At which biaxial strain in the (110) plane does the density of SrF2 (fluorite) reach 4.554 g/cm³, within 0.010 g/cm³? Calculations with LDA in GPAW answer this. For this question the available settings are -2, -1, 0, +1 and +2 %. No other values can be computed.

The first run, at 0 %, gives 4.576 g/cm³. It is known that stretching a crystal usually lowers its density. As the value obtained so far is too high, the search moves to +1 %, and the result there is 4.526 g/cm³. The search ends without a match. The target, 4.554 g/cm³, lies between the results of the neighbouring settings 0 % and +1 %, and both miss it by more than the tolerance. The nearest is 0 % at 4.576 g/cm³, and linear interpolation places the target near +0.4 %.